CoPdPt2Si2Ge2 (I4mm), density. Want 10.95 g/cm³, within 0.01 g/cm³. Will scan biaxial strain in the (001) plane. PET-OMAD-S calculations in UPET. Settings are limited to 0, +0.5, +1 and +1.5 %. Other values cannot be run.

Run 1, at 0 %, gives 11.09 g/cm³. Value too high at this point. Stretching a crystal usually lowers its density, so we try +0.5 % next. The run gives 11.02 g/cm³. By a straight line through the last two points, the target lies at about +1.00 %. The run at +1 %, the closest setting available, gives 10.96 g/cm³. That is within the tolerance. We stop here.